Looking through silver-doped crystals for a crystal of the right change in volume per atom

The question is which of 11 silver-doped crystals has a change in volume per atom of 2.712 %, within 0.100 %. The change in volume per atom is calculated for one candidate at a time with PBEsol in the unnamed code.

The table below lists the distance to the site's neighbours of each candidate, as known from earlier calculations.

| candidate | crystal structure | defect | mean distance to neighbours (Å) |
|---|---|---|---|
| Pt2Si | I4/mmm | Ag-doped, cell of 24 atoms | 2.72 |
| Ti | P6/mmm | Ag-doped, cell of 36 atoms | 2.95 |
| ZnGa2S4 | P-42m | Ag-doped, cell of 28 atoms | 2.44 |
| CdCu2GeS4 | Pmn2_1 | Ag-doped, cell of 32 atoms | 2.49 |
| Al2CuO4 | spinel | Ag-doped, cell of 28 atoms | 2.09 |
| Ti4O5 | I4/m | Ag-doped, cell of 36 atoms | 2.27 |
| WO3 | P4/ncc | Ag-doped, cell of 32 atoms | 1.99 |
| Sr2AlGa3Au4 | C222 | Ag-doped, cell of 30 atoms | 2.62 |
| GeO2 | P4_12_12 | Ag-doped, cell of 24 atoms | 1.95 |
| Co2CuS4 | spinel | Ag-doped, cell of 28 atoms | 2.36 |
| Pb2SeS | P4/mmm | Ag-doped, cell of 32 atoms | 2.91 |

In silver-doped crystals, the distance to the site's neighbours and change in volume per atom have tended to move in opposite directions in earlier results: a larger distance to the site's neighbours mostly means a smaller change in volume per atom. That guides the search.

First up is Ag-doped Sr2AlGa3Au4, and its change in volume per atom is 0.187 %. Too low, so the next choice is Ag-doped Al2CuO4, whose distance to the site's neighbours is smaller at 2.09 Å. The result is 2.757 %. So this is the one, and the search ends after two runs.